The question here was which of the 9 crystals that contain indium reaches a band gap of 0.66 eV to within 0.04 eV. I used PBE in VASP and calculated the candidates one after the other. All structures were taken from an earlier relaxation with PBEsol.

Before calculating anything, I listed the known mean atomic mass of every candidate.

```
candidate  structure  mean atomic mass (u)
Y2ScInN4        C2/m                  49.2
AlInTe3          R-3                 104.9
In2CdSe4        Aem2                  94.0
InHO2         Pmn2_1                  37.0
In2Se3          P6_1                  93.3
YInPt2Sb      P4/nmm                 143.1
In5SbAs4          Cm                  99.6
GaInSe2       Pmn2_1                  85.6
YSc2InN4      I4/mmm                  43.7
```

My choice was guided by a trend in earlier results for crystals that contain indium: those with a higher mean atomic mass mostly have a smaller band gap.

1. The search started with AlInTe3, whose band gap turned out to be 0.00 eV.
2. Because the result was too low, I looked for a lower mean atomic mass and chose GaInSe2 at 85.6 u. I got 0.68 eV.

This crystal matches the target of 0.66 eV within the tolerance, which ended my search.